**The mean nearest-neighbour distance of crystals of two elements: a targeted search**

Calculations with HSE06+D3(BJ) in the unnamed code are used to identify which of 10 crystals of two elements has a mean nearest-neighbour distance of 2.223 Å, within 0.020 Å. The candidates are treated one at a time.

Prior to the search, the mean atomic mass of each candidate is known. These values are given below.

| candidate | mean atomic mass (u) |
|---|---|
| NbO2 (Cm) | 41.63 |
| GeS2 (P4_2/nmc) | 45.58 |
| SnS2 (CdI2 type) | 60.94 |
| GaSe (R3m) | 74.35 |
| SiS2 (CdI2 type) | 30.74 |
| Nb2O5 (C2/m) | 37.97 |
| In2O3 (Cmc2_1) | 55.53 |
| SnS2 (P6_3/mmc) | 60.94 |
| NiS2 (P6_3mc) | 40.94 |
| NbO2 (R3m) | 41.63 |

For crystals of two elements, earlier results indicate that the mean nearest-neighbour distance is mostly larger where the mean atomic mass is higher. The choice of the next candidate follows this.

The first candidate is GaSe, whose mean nearest-neighbour distance comes out as 2.436 Å. This is too high, so a crystal with a lower mean atomic mass is taken next: SnS2 (CdI2 type), whose mean atomic mass is 60.94 u. It gives 2.546 Å. The result for SnS2 (CdI2 type) moved away from the target, contrary to the rule of thumb, so the mean atomic mass is evidently not the only factor. The search continues. Since the value is too high, a candidate with a lower mean atomic mass follows, namely NbO2 (R3m) with 41.63 u. The calculation gives 2.051 Å. A straight line through the last two results puts the target at a mean atomic mass of about 48.34 u. Of the remaining candidates, GeS2 comes nearest (45.58 u), and it gives 2.223 Å. This crystal is the one looked for, and no further candidates need to be examined.